To determine which of 12 crystals of four elements has a maximum zone-centre phonon frequency without LO shift of 361 cm⁻¹ (tolerance 20 cm⁻¹), successive PET-OMat-S calculations were performed in UPET, one candidate at a time. For each candidate the mean atomic mass is already available, and the values are listed below.

```
candidate   structure  mean atomic mass (u)
Ni2AsPS2         P2_1                 47.90
LiLaCdP2         Pmmm                 64.04
Zn3Hg5Se7S        R3m                111.50
Na2MgMn3O8       R-3m                 25.94
MnFeNi3Pt3       Pmm2                109.01
TaNb2Cr3C6        P-6                 49.57
Hg5TeSe2S2        R3m                135.26
InNiCuPd        F-43m                 85.87
Ni3PtSiGe        P3m1                 78.65
NiPtSiGe         P2_1                 88.62
MnGa2GeO6       P-6m2                 36.30
GaInBN3          Imm2                 39.56
```

The selection relied on a trend seen in earlier results for crystals of four elements, in which a higher mean atomic mass usually accompanies a lower maximum zone-centre phonon frequency without LO shift. We began with TaNb2Cr3C6, for which the maximum zone-centre phonon frequency without LO shift was calculated to be 757 cm⁻¹. Since the value was too high, MnFeNi3Pt3 was calculated next, its mean atomic mass of 109.01 u being higher. The result was 249 cm⁻¹. A straight line through the last two results places the target at a mean atomic mass of about 95.91 u. Of the remaining candidates, NiPtSiGe (88.62 u) comes closest, and it gave 356 cm⁻¹. As the value lies within the tolerance, this is the crystal sought, found after three runs.